Finding a crystal with a set effective electron mass among crystals of four elements

Goal: find among 9 crystals of four elements a crystal whose effective electron mass is 0.54 mₑ, within 0.02 mₑ. Each candidate was calculated separately with WC in SIESTA. The structures used here had been relaxed beforehand with HSE06.

Values of band gap for all candidates were available from earlier calculations:

```json
[
  {"candidate": "Zn4SiGeO8", "structure": "I-4", "band gap (eV)": 2.39},
  {"candidate": "CdCu2GeS4", "structure": "Aem2", "band gap (eV)": 0.33},
  {"candidate": "BaHfAl2O6", "structure": "R32", "band gap (eV)": 3.19},
  {"candidate": "CdCu2GeS4", "structure": "P1", "band gap (eV)": 0.42},
  {"candidate": "BaZrAl2O6", "structure": "R32", "band gap (eV)": 3.08},
  {"candidate": "LaYSi2O7", "structure": "C2/c", "band gap (eV)": 4.63},
  {"candidate": "MgCu2GeSe4", "structure": "I-4", "band gap (eV)": 0.33},
  {"candidate": "Mg2Zn3TeSe4", "structure": "R3m", "band gap (eV)": 0.59},
  {"candidate": "GaInAg2O4", "structure": "P2/m", "band gap (eV)": 0.32}
]
```

The choice followed earlier results for crystals of four elements, in which a larger band gap was mostly accompanied by a larger effective electron mass.

The search began with Zn4SiGeO8. Its effective electron mass was 0.29 mₑ. This was too low, so a crystal with a larger band gap came next: BaHfAl2O6, whose band gap is 3.19 eV. It gave 0.55 mₑ. It was within the tolerance, so this crystal was the one sought and the search stopped.